Sought: a crystal among 12 crystals of space group Fmmm with a formation energy of −3.0894 eV/atom, to within 0.0600 eV/atom. Calculations use MACE-MPA-0 in MACE, one candidate after another.

The table gives the mean atomic mass, already known, for every candidate.

| candidate | mean atomic mass (u) |
|---|---|
| Hf2W | 180.3 |
| ZrSiO4 | 30.6 |
| Sr3CaAs2H2 | 56.8 |
| Cs2Pd2PtS4 | 89.1 |
| Cs3Rb3Br2O2 | 84.7 |
| Ta3Mo2 | 146.9 |
| Nb2W3 | 147.5 |
| AlCuRh | 64.5 |
| Fe2Co3Ni3 | 58.1 |
| YIn3As2Br6 | 88.6 |
| Ag2W3 | 153.5 |
| Cr2Mo5 | 83.4 |

The choice rests on earlier results for crystals of space group Fmmm, in which a higher mean atomic mass mostly comes with a higher formation energy.

The first calculation, for Hf2W, gives 0.1455 eV/atom.

That is too high, so a crystal with a lower mean atomic mass comes next: ZrSiO4, with 30.6 u. It gives −3.0573 eV/atom.

Its result matches the target of −3.0894 eV/atom within the tolerance, and the search stops after two runs.